## A target formation energy among crystals that contain calcium

One candidate at a time, r2SCAN runs in VASP look for a crystal among 10 crystals that contain calcium with a formation energy of -0.896 eV/atom, within 0.060 eV/atom.

Earlier calculations already provide the mean nearest-neighbour distances of the candidates, shown here:

```
candidate   structure  mean nearest-neighbour distance (Å)
SrCa2AsN       P4/mmm                                2.616
Ca3SiTe         P-6m2                                3.111
CaIn2Sn        P4/mmm                                3.291
Ca6Sb2AsN       Fm-3m                                2.688
Ca3MgO4          Cmmm                                2.301
Ca3Ag3AsP2      P-62m                                2.777
CaInGe          P-62m                                2.915
Ca2MgSe3        P-3m1                                2.867
Ca4Te3Se        P-4m2                                2.983
Ca4Sb2O        I4/mmm                                2.688
```

For crystals that contain calcium, earlier results suggest that the formation energy is mostly higher where the mean nearest-neighbour distance is larger, so the choice follows the mean nearest-neighbour distance.

First up is CaIn2Sn, at -0.401 eV/atom.

This is too high. The next candidate should have a smaller mean nearest-neighbour distance. Ca3SiTe, at 3.111 Å, gives -0.901 eV/atom.

That matches the target of -0.896 eV/atom, so this is the crystal sought, found after two runs.